To find which of 11 crystals of space group R-3 has a volume per atom of 41.44 Å³ within 0.90 Å³, I calculated the volume per atom for one candidate at a time with MACE-MPA-0+D3(BJ) in MACE 0.3.16. The mean atomic mass of each candidate, known in advance, is listed here.

| candidate | mean atomic mass (u) |
|---|---|
| AsCl3 | 45 |
| NaLiN2O6 | 15 |
| Li2ReCl6 | 46 |
| ScSiSe3 | 62 |
| Ba6Na2BiAsO12 | 61 |
| CaLa2MnO6 | 47 |
| NaBiO3 | 56 |
| KTaO3 | 54 |
| CdSnO3 | 56 |
| BiI3 | 147 |
| YAl3O6 | 27 |

What helps in picking candidates is that, for crystals of space group R-3, earlier results mostly pair a higher mean atomic mass with a larger volume per atom.

1. The calculation for Li2ReCl6, the first candidate, gives 22.08 Å³.
2. To bring the value up, the next candidate needs a higher mean atomic mass. That is BiI3, with 147 u, which gives 41.53 Å³.

So this crystal is the one, found after two runs.